The task for ZrTi3Re8 (P3m1) is to find the shear strain between [11-20] and [1-100] that brings its mean nearest-neighbour distance to 2.6312 Å, within 0.0020 Å, using PBEsol calculations in the unnamed plane-wave code. Only 0, +2.25, +4.5 and +6.75 % are available as settings for the runs.

The search starts at 0 %, which gives 2.6796 Å. With the starting run at the edge of the range and its value too high, all remaining candidates lie on one side. Result for +2.25 %: 2.6665 Å. The target should fall at about +8.3 %, going by a straight line through the last two runs. +6.75 % is the nearest available choice and gives 2.6319 Å. That is within tolerance, so the search stops here.